# Screening crystals with the zinc-blende structure by cohesive energy

Candidates: 11 crystals with the zinc-blende structure. Target cohesive energy: 4.273 eV/atom, within 0.100 eV/atom. Method: r2SCAN in VASP 6.6.1, one candidate at a time. Before these calculations, each structure was relaxed with AFQMC.

Below, each candidate appears with its known mean atomic mass.

```
candidate  mean atomic mass (u)
MgSe                         52
GeC                          42
BeSe                         44
GaAs                         72
AlN                          20
PbTe                        167
InP                          73
SiGe                         50
SnC                          65
GaSb                         96
BeO                          13
```

Earlier results for crystals with the zinc-blende structure show a trend. Those with a higher mean atomic mass mostly have a lower cohesive energy. This guides the choice.

The opening candidate, PbTe, yields 2.801 eV/atom.

The result falls short of the target. So the search moves to a lower mean atomic mass, picking GaSb (96 u). The result is 2.912 eV/atom.

This undershoots. The search turns to SiGe, whose mean atomic mass is lower at 50 u. The result is 4.257 eV/atom.

This crystal fits the requirement. No further candidates are needed.